# Finding a suitable electron affinity among sheets that contain sulfur

Among 9 sheets that contain sulfur, we look for one with an electron affinity of 4.722 eV, within 0.040 eV. The electron affinity is calculated with LDA using ABINIT, for one candidate after another. Before these calculations, the structures had been relaxed with another method, PBE+D3(BJ).

Each candidate's band gap has been calculated before, and the values are summarised below.

| candidate | form | band gap (eV) |
|---|---|---|
| WS2 | 2 layers | 1.299 |
| GeS2 | 2 layers | 1.058 |
| WMoS4 | single layer | 1.783 |
| SnS2 | single layer | 1.382 |
| WMo2S6 | single layer | 1.715 |
| GaS | 2 layers | 1.859 |
| WSeS | 2 layers | 1.313 |
| MoS2 | turned 180°, S over S | 1.491 |
| PtSnS4 | 3 layers | 0.972 |

The choice is guided by earlier results for sheets that contain sulfur. In these, a larger band gap mostly comes with a smaller electron affinity.

First we calculate PtSnS4 and obtain 5.173 eV. This is above the target. A larger band gap should help. WS2 has a band gap of 1.299 eV, and its result is 4.202 eV. A straight line through the last two results puts the target at a band gap of about 1.124 eV. Of the remaining candidates, GeS2 comes nearest, with 1.058 eV, and gives 4.714 eV. With this result the search ends: this crystal is the one that was looked for.